To find which of 9 crystals that contain oxygen has a density of 7.1 g/cm³, within 0.2 g/cm³, we run r2SCAN+rVV10 calculations in the unnamed plane-wave code on one candidate at a time. We already have the mean atomic mass for all of them, as listed below.

| candidate | mean atomic mass (u) |
|---|---|
| HfTiZn2O6 (R3) | 45.31 |
| HfTiPb2O6 (Pmm2) | 73.68 |
| Li2TiWO6 (P4/m) | 34.16 |
| Ge3SnO8 (Pmmm) | 38.72 |
| HfNb3O8 (Imm2) | 48.77 |
| SrLaTi2O6 (I-42m) | 41.83 |
| Sr2Ti2P2OF2 (I4/mmm) | 42.99 |
| Lu2Hf2O7 (Fd-3m) | 74.45 |
| BaHf2PbO6 (Imm2) | 79.75 |

In earlier results for crystals that contain oxygen, the density mostly rises with the mean atomic mass, so a higher mean atomic mass points to a higher density. This guides our choice.

Candidate one is Ge3SnO8, and its density is 6.5 g/cm³.

Too low. We pick a crystal with a higher mean atomic mass, HfTiZn2O6 (45.31 u), and get 7.0 g/cm³.

That matches 7.1 g/cm³ closely enough, and we have found our crystal.